Which of 11 crystals of space group Pmm2 has a maximum zone-centre phonon frequency without LO shift of 445.9 cm⁻¹, within 20.0 cm⁻¹? Candidates are calculated one after another with PBE, run in VASP 6.6.1. The candidates and their mean nearest-neighbour distance, taken from earlier calculations:

```
candidate   mean nearest-neighbour distance (Å)
TaAlPb2O6                                  2.09
Sc3InN4                                    2.15
SnPbTe2                                    3.15
BaPbAsI                                    3.06
VWC2                                       2.16
CuAg5Sn2                                   2.92
ZnHgTeSe                                   2.62
InCdAg2                                    2.99
AlGaSbN                                    2.16
Al3GaAs2P2                                 2.42
LiNbSO                                     2.08
```

Earlier results for crystals of space group Pmm2 show that those with a larger mean nearest-neighbour distance mostly have a lower maximum zone-centre phonon frequency without LO shift. This was used to guide the choice.

CuAg5Sn2 is calculated first. Its maximum zone-centre phonon frequency without LO shift comes out as 152.6 cm⁻¹.

The result is too low, so a crystal with a smaller mean nearest-neighbour distance is taken next: Al3GaAs2P2, with 2.42 Å. It gives 432.0 cm⁻¹.

With this, a crystal matching the target of 445.9 cm⁻¹ is identified. The search ends here.